We are looking for a refractive index of 2.5, within 0.1, among 9 crystals of space group R-3m. The refractive index is calculated for one crystal at a time, with PBE in VASP.

We start from the band gap of the candidates, which earlier calculations provide:

```
candidate,band gap (eV)
Sr2BrN,1.8
CsLi6BiO6,1.5
LaAgO2,2.9
KLuS2,2.3
Ca2PI,1.7
NaYbS2,2.4
Na2HCl,4.0
LiTaN2,1.3
Li2BrCl,5.0
```

This trend holds for crystals of space group R-3m in earlier results: a larger band gap mostly comes with a lower refractive index. It helps us decide which candidate to try. As a first try we take NaYbS2. The calculated refractive index is 2.3. Being below the target, the result points to a smaller band gap. For Ca2PI (band gap 1.7 eV), the calculation gave 2.4. This crystal meets the target, and we have found it after two runs.